We have 12 crystals that contain magnesium and want one with a Fermi velocity of 6.44 ×10⁵ m/s, give or take 0.40 ×10⁵ m/s. The Fermi velocity is calculated with optB88-vdW, using VASP, for one crystal at a time. The following table gives the mean nearest-neighbour distance for each candidate, as obtained in earlier calculations.

| candidate | mean nearest-neighbour distance (Å) |
|---|---|
| CaMg3 (Fm-3m) | 3.22 |
| MgPd (CsCl type) | 2.74 |
| MgB (P6_3/mmc) | 2.07 |
| MgAg (CsCl type) | 2.87 |
| YMg (CsCl type) | 3.27 |
| SrMg3 (Fm-3m) | 3.31 |
| MgZnSe2 (P4/mmm) | 2.72 |
| Mg2Pt (antifluorite) | 2.71 |
| MgAu (CsCl type) | 2.85 |
| LaMg3 (Fm-3m) | 3.23 |
| MgZnTe2 (P4/mmm) | 2.93 |
| YMg3 (Fm-3m) | 3.15 |

Earlier results for crystals that contain magnesium suggest a trend: a larger mean nearest-neighbour distance usually comes with a lower Fermi velocity. The choice of candidates follows this trend.

Our first calculation is for MgAg, with a result of 12.90 ×10⁵ m/s.

Since we are above the target, we move to a larger mean nearest-neighbour distance. The candidate is SrMg3 (3.31 Å), and it gives 5.12 ×10⁵ m/s.

The linear estimate gives a mean nearest-neighbour distance of about 3.24 Å. The nearest candidate left is LaMg3, whose mean nearest-neighbour distance is 3.23 Å, and its result is 5.36 ×10⁵ m/s.

That is too low, so we turn to a crystal with a smaller mean nearest-neighbour distance: YMg3, with 3.15 Å. It gives 6.17 ×10⁵ m/s.

This crystal meets the target of 6.44 ×10⁵ m/s within the tolerance, so it is the one we were looking for. The search took four runs.